Finding the biaxial strain in the (001) plane that gives ZnGeN2 (Pna2_1) a set strain normal to the plane

We want the biaxial strain in the (001) plane at which the strain normal to the plane of ZnGeN2 (Pna2_1) reaches −1.5 %, within 0.2 %. PBEsol calculations in GPAW answer this. Only a fixed set of settings is available: -3, -1.5, +1.5 and +3 %.

The search starts at −1.5 %, with a result of 0.8 %. Our current result is too high. Because a crystal that is stretched in a plane usually gets thinner across it, we choose +1.5 % next. That run gives −0.8 %.

The linear estimate from the last two runs is about +2.8 %. The nearest setting we can use is +3 %. The result is −1.5 %. We are within the tolerance now, and the search stops after three runs.

Here are all the runs in order.

```
strain (%)  normal strain (%)
−1.5                      0.8
1.5                      −0.8
3                        −1.5
```